It was to be found which of 11 crystals of space group I-4 reaches an elastic constant C44 of 28 GPa, within 3 GPa. For this, the candidates were calculated one at a time with GFN1-xTB, using tblite 0.8.0.

From earlier calculations, the following values of volume per atom are available for the candidates:

```
candidate  volume per atom (Å³)
ZrSi5N8                    11.0
Al4SbAsP2                  22.1
Ga4InAs5                   24.2
Ga5As4P                    23.7
Al4GaAs5                   22.1
TiSi4GeN8                  10.7
In5SbP4                    27.8
Si4SnC5                    11.6
HfSi5N8                    11.0
TiSi5N8                    10.4
Al5AsP4                    21.4
```

The candidates were chosen with the help of earlier results for crystals of space group I-4, in which a larger volume per atom mostly goes together with a lower elastic constant C44.

1. A value of 38 GPa was obtained for Al4GaAs5, the first candidate.
2. Too high a result was obtained, and the next candidate, Ga5As4P, was picked for its larger volume per atom of 23.7 Å³. Its result is 38 GPa.
3. The result exceeded the target, and Ga4InAs5, whose volume per atom was 24.2 Å³, was chosen for its larger volume per atom. It gave 34 GPa.
4. To bring the result down, In5SbP4 was taken next, as its volume per atom of 27.8 Å³ is larger. It gave 27 GPa.

This crystal is therefore the one that was looked for, and the search was ended there.